We determine the pressure at which the band gap of NbAlO4 (P-4m2) reaches 4.390 eV, within 0.010 eV, using HSE06@PBE calculations in GPAW. The geometries entering these calculations had been relaxed with PBEsol. Calculations are available only at 0, 5, 10 and 20 GPa.

Starting at 0 GPa, we obtain 4.322 eV. At the extreme setting the first result was too low, which leaves settings on one side only. The next run, at 5 GPa, gave 4.371 eV. The change went the right way but fell short. Continuing to 10 GPa gives 4.421 eV. The search ends unsuccessfully: 5 GPa and 10 GPa are neighbours whose results enclose 4.390 eV, yet both miss the tolerance. Interpolating linearly gives about 6.9 GPa. Of the two, 5 GPa is closer, at 4.371 eV.